# Which of the crystals of space group R3m has the mean nearest-neighbour distance we need

I looked for one of 14 crystals of space group R3m with a mean nearest-neighbour distance of 1.958 Å within 0.040 Å, calculating the candidates one by one with PET-OMat-S in UPET. For guidance, the table below gives the known mean atomic mass of each candidate.

```
candidate,mean atomic mass (u)
KGeI3,98
Zn3Hg2Se2S3,85
Nb4WCN4,62
TaAlW5Mo,153
Si4GeC5,25
SrTiNi2Sb2,83
AgAuI2,140
AlMo2Si2N5,35
Si3Ge5,56
MoSiC2,37
Zn5AlAgSn,73
Al4SnC2,36
Ni3Ag4Ir,100
ZrNbSiB,56
```

I chose candidates with one trend in mind: in earlier results for crystals of space group R3m, those with a higher mean atomic mass tend to have a larger mean nearest-neighbour distance.

For Nb4WCN4, the first candidate, the mean nearest-neighbour distance came out as 2.190 Å.

Being above the target, this pointed towards a lower mean atomic mass, so I took Al4SnC2 next, with a mean atomic mass of 36 u, and got 2.165 Å.

Too high, so I moved to a crystal with a lower mean atomic mass, namely Si4GeC5 (25 u), which gave 1.901 Å.

Going by a straight line through the last two results, the target should lie at a mean atomic mass near 27 u. I chose AlMo2Si2N5 (35 u), the closest of those not yet tried, and got 1.968 Å.

So the answer is AlMo2Si2N5, at 1.968 Å, found in four runs.